Screening of crystals of space group P6/mmm for a given density

Among 10 crystals of space group P6/mmm, we seek one with a density of 6.0 g/cm³ within 0.3 g/cm³. The calculations use optB88-vdW as implemented in CP2K, one candidate at a time. The following table gives the known mean atomic mass for all candidates.

| candidate | mean atomic mass (u) |
|---|---|
| WO3 | 58.0 |
| ZrB2 | 37.6 |
| HfB2 | 66.7 |
| AlB2 | 16.2 |
| MgB2 | 15.3 |
| WSe3 | 105.2 |
| VB2 | 24.2 |
| TaB2 | 67.5 |
| NbB2 | 38.2 |
| TiB2 | 23.2 |

Previous results on crystals of space group P6/mmm indicate that the density is mostly higher where the mean atomic mass is higher. The search relies on this trend.

1. Our first candidate, AlB2, yields 3.1 g/cm³.
2. The result is too low. We therefore pick a crystal with a higher mean atomic mass: ZrB2, at 37.6 u. It gives 6.1 g/cm³.

With this result inside the tolerance, the search identifies this crystal and stops.